Which of 11 crystals that contain tin has a density of 5.53 g/cm³, within 0.20 g/cm³? The density is calculated with PBEsol in VASP, one candidate at a time.

Known values of the mean atomic mass for the candidates are as follows.

| candidate | mean atomic mass (u) |
|---|---|
| ZnSnAs2 (P-4m2) | 83.5 |
| SiSn7 (Cm) | 107.4 |
| ZnCdSnO4 (Pmma) | 51.5 |
| Ag3Sn (Cu3Au type) | 110.6 |
| SiSn2CO8 (Cmmm) | 33.8 |
| CdAg2SnS4 (Pmn2_1) | 71.9 |
| AgAu2Sn2 (P3m1) | 147.8 |
| Li4Ti2SiSnO10 (P-4m2) | 23.9 |
| Si2Ge3Sn (Cc) | 65.5 |
| Sn2Sb2Te3Se2 (Cm) | 113.5 |
| SiSn3Pb6 (R3m) | 162.7 |

Previous calculations on crystals that contain tin show a tendency for the density to be higher when the mean atomic mass is higher, and this informs the selection. The search begins with SiSn3Pb6. Its density is calculated as 7.33 g/cm³. As the value is above the target, Sn2Sb2Te3Se2 is tried next, having a lower mean atomic mass (113.5 u). It yields 6.17 g/cm³. From a straight line through the last two points, a mean atomic mass of about 86.4 u is expected to meet the target. ZnSnAs2 comes closest at 83.5 u and gives 5.53 g/cm³. This crystal is the one sought, and the search ends here.